## Identification of a crystal of prescribed minimum direct gap among crystals that contain magnesium

A minimum direct gap of 2.8 eV, to within 0.1 eV, is sought among 10 crystals that contain magnesium. One candidate at a time is calculated with r2SCAN+rVV10 in VASP. Structural relaxation was carried out in advance with PBE.

The mean atomic mass of each candidate is already known and is listed below.

\begin{tabular}{lrr}
\hline
candidate & structure & mean atomic mass (u) \\
\hline
Mg3ZnO4 & C2/m & 25.3 \\
MgCd2SnO4 & Pmm2 & 54.0 \\
MgHgTe2 & P6\_3mc & 120.0 \\
MgTi2O5 & Pmmn & 25.0 \\
Mg7ZnO8 & P2/m & 22.7 \\
Mg2SiSnN4 & I-4 & 31.4 \\
LiMg6InO8 & P4/mmm & 24.7 \\
Mg2BeCd2Te5 & R3m & 92.0 \\
MgCd2SnS4 & Pmm2 & 62.0 \\
Mg2ScVO6 & Cc & 24.1 \\
\hline
\end{tabular}

The choice is guided by earlier results for crystals that contain magnesium, in which the minimum direct gap is mostly smaller where the mean atomic mass is higher. For MgCd2SnO4, the first candidate, a minimum direct gap of 2.0 eV is calculated. Too low a value calls for a lower mean atomic mass, and Mg2SiSnN4, with 31.4 u, is calculated next, yielding 2.8 eV. The search is ended here, since this crystal is the one sought. It was found after two runs.